Target volume per atom of Zr2HfSiO8 (C2/m): determination of the strain along [100] under uniaxial stress

Calculations with MS2 in VASP determine the strain along [100] under uniaxial stress at which the volume per atom of Zr2HfSiO8 (C2/m) comes to 11.268 Å³, within 0.006 Å³. Calculations are available only at -3, -2, -1 and 0 %.

First run: 0 %, with 11.344 Å³.

So far the value is too high, and stretching a crystal usually gives it more volume. This points to -2 %, which gives 11.265 Å³.

The result is within the tolerance, so the search stops here, after two runs.

Interpolated between runs, 11.268 Å³ corresponds to about -1.92 %.